We seek the biaxial strain in the (001) plane at which the mean nearest-neighbour distance of ZrHfN2 (P4/mmm) equals 2.2450 Å to within 0.0010 Å. The calculations use MS2 as implemented in VASP. Runs are limited to 0, +1, +2 and +3 %, and no intermediate settings are available.

The initial calculation at +1 % yields 2.2619 Å. This is too high, and a single run does not show which way to go, so a second run is made at +3 %. It gives 2.2448 Å. This agrees with the target of 2.2450 Å within the tolerance, and the search ends after two runs.